# Crystals of four elements with a specified formation energy

Problem: which of 13 crystals of four elements has a formation energy of -0.6862 eV/atom within 0.1000 eV/atom? The formation energy is calculated one candidate at a time with PBE in VASP. Known mean nearest-neighbour distance of the candidates (earlier calculations):

| candidate | structure | mean nearest-neighbour distance (Å) |
|---|---|---|
| Cu2AgAuSn2 | I4mm | 2.7245 |
| RbNaBi2O4 | C2 | 2.2311 |
| Na2H2SO | Pm | 1.5466 |
| SrHfAl2O6 | P4/mmm | 1.9905 |
| Zr2Ge2SeO | P4mm | 2.5760 |
| YAlInN3 | P3m1 | 2.2558 |
| Li2CdGeO4 | C222_1 | 1.8827 |
| Ta3Nb3C4N2 | Pm | 2.1243 |
| AlGa4Sb4P | Cm | 2.5742 |
| ZrRuPb2O6 | P4/mmm | 2.1841 |
| Ta3Nb3P2C4 | R32 | 2.2067 |
| NiPtSiGe | Pmc2_1 | 2.3637 |
| SrCaZr2O6 | I-42m | 2.1909 |

The choice is guided by earlier results for crystals of four elements, in which a larger mean nearest-neighbour distance was mostly accompanied by a higher formation energy.

Calculation begins with ZrRuPb2O6, which gives -1.6869 eV/atom. The value is below the target, which calls for a larger mean nearest-neighbour distance. AlGa4Sb4P, at 2.5742 Å, gives -0.1837 eV/atom. From a straight line through the two latest results, the mean nearest-neighbour distance sought is about 2.4438 Å, so NiPtSiGe, whose mean nearest-neighbour distance of 2.3637 Å is nearest among those remaining, is calculated next. It gives -0.4564 eV/atom. A straight line through the last two results puts the target at a mean nearest-neighbour distance of about 2.1863 Å. Of the crystals left, SrCaZr2O6 comes nearest, with 2.1909 Å, and gives -3.2867 eV/atom. A linear estimate gives about 2.3497 Å for the mean nearest-neighbour distance required. Among the candidates not yet calculated, YAlInN3 is closest at 2.2558 Å. Its result is -0.7068 eV/atom. This is the crystal sought. The search is complete after five runs.